This section determines the strain along [001] under uniaxial stress at which the mean nearest-neighbour distance of BeCl2 (Ibam) reaches 2.0251 Å, within 0.0009 Å. The answer is obtained from r2SCAN+D3(BJ) calculations in VASP 6.6.1. The available runs are restricted to the settings 0, +1.5, +3 and +4.5 %.

At +1.5 %, the first run yields 2.0313 Å. As the current value is too high and stretching a crystal usually moves its atoms apart, the search moves to 0 %. The result there is 2.0257 Å. With this result the target of 2.0251 Å is met within the tolerance, and the search ends.